The task is to find the biaxial strain in the (0001) plane at which SiPbP2 (P3m1) has an in-plane stress of 1.10 GPa, to within 0.20 GPa. The calculations use PBE+D3(BJ) in Quantum ESPRESSO. Keep in mind that runs exist only for -1.6, -0.8, +0.8 and +1.6 %, so the answer must be one of these settings.

The search starts at -1.6 %, and the value there is -2.27 GPa. The value so far is too low. Since more stretching needs more tensile stress, the next setting to try is +0.8 %, which gives 1.02 GPa. This meets the target within the tolerance, and the search stops after two runs.